Which of 11 crystals of space group Pbam has a minimum direct gap of 3.441 eV, within 0.100 eV? The minimum direct gap is calculated for one candidate at a time with r2SCAN in VASP.

The table below lists the formation energy for each candidate. These values come from earlier calculations.

| candidate | formation energy (eV/atom) |
|---|---|
| Mg2SiO4 | -2.96 |
| Ca2GeO4 | -2.71 |
| Nb2Se5 | -0.56 |
| Ca2PbO4 | -2.40 |
| Nb2Pd3Te8 | -0.49 |
| Zn2SnO4 | -1.73 |
| Nb2Pd3S8 | -0.84 |
| Nb2S5 | -0.79 |
| Ca5Ga2As6 | -1.13 |
| Ta2O5 | -3.00 |
| Ta2S5 | -0.82 |

The choice is guided by earlier results for crystals of space group Pbam. In these, the crystals with a higher formation energy mostly have a smaller minimum direct gap.

The first calculation is for Nb2S5 and gives 0.648 eV. The result is below the target. The next choice is a crystal with a lower formation energy: Ca2PbO4, at -2.40 eV/atom. It gives 2.151 eV. The value is short of the target, so a crystal with a lower formation energy comes next. For Ta2O5, with -3.00 eV/atom, the result is 3.467 eV. The value is within the tolerance. This crystal is therefore the one sought, and the search ends after three runs.